The target for SiO2 (Ima2) is a volume per atom of 17.09 Å³, within 0.07 Å³. The setting to find is the biaxial strain in the (001) plane, and WC calculations in SIESTA 5.4.2 are used for it. Calculations can be done at -1, 0, +1 and +2 % and at no other setting.

We start at 0 % and get 17.28 Å³. The value so far is too high. Since stretching a crystal usually gives it more volume, the next setting to try is −1 %. It gives 16.93 Å³. This search comes up empty. The results for −1 % and 0 %, which are next to each other, bracket 17.09 Å³, but neither is within the tolerance. −1 % gets closest, at 16.93 Å³. A straight line between them crosses the target at roughly −0.5 %.